At what strain along [100] under uniaxial stress does the volume per atom of W3Mo (P2/m) come to 15.63 Å³, within 0.01 Å³? To find out, we ran PBEsol calculations in GPAW 26.7.0 at several settings. The settings open to us are -1.5, -0.75, 0, +0.75 and +1.5 %, and no runs are possible in between.

The first run, at -1.5 %, gives 15.51 Å³. Our current value is too low. Physics points the way here: stretching a crystal usually gives it more volume. Following that, we moved to -0.75 % and obtained 15.56 Å³. A straight line through the last two runs reaches the target at about +0.30 %. The nearest available setting is 0 %, and it gives 15.60 Å³. From a straight line through the previous two points, the target should lie at roughly +0.56 %. Running at the nearest setting, +0.75 %, gives 15.65 Å³. We have to stop here without a match. The settings 0 % and +0.75 % sit next to each other, and their results bracket the target of 15.63 Å³, but both miss it by more than the tolerance allows. The better one is +0.75 %, at 15.65 Å³, and a straight line between them crosses the target near +0.45 %.